We look for the biaxial strain in the (110) plane at which TiTaRu2 (P4/mmm) has an in-plane stress of -2.877 GPa. A result within 0.600 GPa of this counts as a match. All runs use PET-MAD-S 1.6 in UPET. To answer this, we work with a short list of settings: -2, -1, +1 and +2 %. No other settings can be used for the runs.

The first run, at +2 %, gives 4.949 GPa.

The value so far is too high. We know that more stretching needs more tensile stress, so the next setting should lie on the side this points to. We try -1 %, which gives -3.146 GPa. With -3.146 GPa at -1 %, we have met the target of -2.877 GPa. The search took two runs.